This search looked for the pressure that brought the density of BePb4Se4S (I4mm) to 7.62 g/cm³, within 0.04 g/cm³, using rev-vdW-DF2 calculations in Quantum ESPRESSO. No runs were possible at settings other than 0, 1.5, 3 and 4.5 GPa.

The search began at 0 GPa, which gave 7.35 g/cm³. At this point the result was too low. It is known that pressure raises the density, so the search moved to 1.5 GPa. This gave 7.62 g/cm³. This met the target within the tolerance. In all, two runs were made.